For NiPtSiGe (Pm), the question is which pressure gives a density of 10.62 g/cm³, with a tolerance of 0.03 g/cm³. The runs use PBEsol in VASP. Calculations are available only at 0, 2.5, 5 and 7.5 GPa.

The calculation at 5 GPa, the first in the series, gives 10.81 g/cm³. The value found up to this point is too high. Pressure raises the density, so the search moves to 2.5 GPa, where the result is 10.67 g/cm³. Going further in the same direction, the next run is at 0 GPa, which gives 10.53 g/cm³. Since 0 GPa and 2.5 GPa are neighbouring settings whose results bracket the target of 10.62 g/cm³, and neither is within the tolerance, no setting fits. The best available is 2.5 GPa, giving 10.67 g/cm³. Joining the two results by a straight line suggests about 1.6 GPa.